Search over strain along [0001] under uniaxial stress for a chosen band gap in BN (wurtzite)

The band gap of BN (wurtzite) is to be brought to 7.03 eV, within 0.01 eV, by adjusting the strain along [0001] under uniaxial stress. Each setting is calculated with G0W0@LDA using ABINIT 10.8.3. The structures used had previously been relaxed with PBEsol. Calculations are available only at the following settings: -1, 0, +1 and +2 %.

The first run, at 0 %, gives 7.06 eV. The value is too high. As a single run gives no direction, a second is made at +1 %, giving 7.03 eV. That is close enough to 7.03 eV, and no further runs are made. In total two runs were needed.